The goal is a volume per atom of 11.073 Å³ for ZrHfO4 (Pc), within 0.006 Å³. The setting varied is the strain along [001] under uniaxial stress. Calculations use PBEsol in Quantum ESPRESSO. Only the settings -2.4, -1.6, -0.8 and 0 % are available for runs.

A first calculation is made at −1.6 %. It returns 11.031 Å³. The current value is too low. It is known that stretching a crystal usually gives it more volume. The search therefore moves to 0 %, which gives 11.114 Å³. A linear estimate from the last two runs puts the target near −0.79 %. The closest setting that can be used is −0.8 %. It gives 11.072 Å³. This meets the tolerance. The workflow ends the search.